Which of 15 crystals that contain lutetium has a Debye temperature of 422.8 K, within 10.0 K? The Debye temperature is calculated with SevenNet-0 in SevenNet for one candidate at a time.

For all candidates, the mean atomic mass is known beforehand. It is listed below.

| candidate | structure | mean atomic mass (u) |
|---|---|---|
| LaLuTa2O8 | C2 | 66.98 |
| LiLuRhSb | F-43m | 101.64 |
| LaLuYAlO6 | R3 | 52.58 |
| LaLuRh6B4 | P6/mmm | 81.22 |
| LaLu3S4 | Pm-3m | 99.01 |
| LaLuGa2O6 | P4/mmm | 54.93 |
| LuScNb2O8 | P2 | 44.48 |
| Lu2ScAlO6 | R3 | 51.79 |
| Lu2NbVO8 | I-4 | 51.81 |
| LuFeAg2O4 | C2/m | 63.82 |
| LuAl3O6 | R3 | 35.19 |
| LuTaO4 | Pc | 69.99 |
| LuIr | CsCl type | 183.59 |
| LuScAl2Se6 | P2_1/c | 74.77 |
| LuScAlInO6 | R3 | 45.77 |

Earlier results for crystals that contain lutetium show that those with a higher mean atomic mass mostly have a lower Debye temperature. This relation guides the choice among the candidates.

For LuFeAg2O4, the first candidate, the calculated Debye temperature is 288.6 K.

The result is too low. The next candidate therefore has a lower mean atomic mass: LuAl3O6, at 35.19 u, which gives 626.6 K.

By a linear estimate, a mean atomic mass of about 52.45 u should meet the target. Among the remaining crystals, LaLuYAlO6 lies nearest with 52.58 u. Its result is 413.9 K.

This crystal meets the target, and the search ends after three runs.